A screen of crystals that contain sulfur for a chosen mean nearest-neighbour distance

Which of 14 crystals that contain sulfur has a mean nearest-neighbour distance of 2.496 Å, within 0.010 Å? We calculate the mean nearest-neighbour distance with WC in SIESTA 5.4.2, one candidate at a time. The table below gives the mean atomic mass of all candidates. These values are known beforehand.

```
candidate    structure  mean atomic mass (u)
NbSO              Cmmm                  47.0
MgZnSeS           P3m1                  50.2
HgS             P6_3mc                 116.3
AgAsS             Pnma                  71.6
Cu2HgGeS4        I-42m                  66.1
AgS4I           I4_1/a                  60.5
Cd3Hg2SeS4         R3m                  94.6
GaCuS2           I-42d                  49.3
ZnCd3TeSeS2         Pm                  84.2
Zn3CdHgS5          R3m                  66.9
Al2CdS4            I-4                  42.1
Ni6SbS2           I4mm                  59.8
Zn3Cd2SeS4         R3m                  62.8
NaLaSn2S6       P4/mmm                  59.2
```

In crystals that contain sulfur, mean atomic mass and mean nearest-neighbour distance mostly rise together: a higher mean atomic mass goes with a larger mean nearest-neighbour distance. Earlier results show this, and we use it here.

The search begins with NbSO, which gives 2.177 Å. Below the target. Next candidate: Cd3Hg2SeS4, with a higher mean atomic mass of 94.6 u. Result: 2.557 Å. A straight line through the last two results reaches the target at a mean atomic mass near 87.0 u. The closest candidate still left is ZnCd3TeSeS2 (84.2 u), which gives 2.494 Å. The result is within the tolerance of the target. We have found the crystal.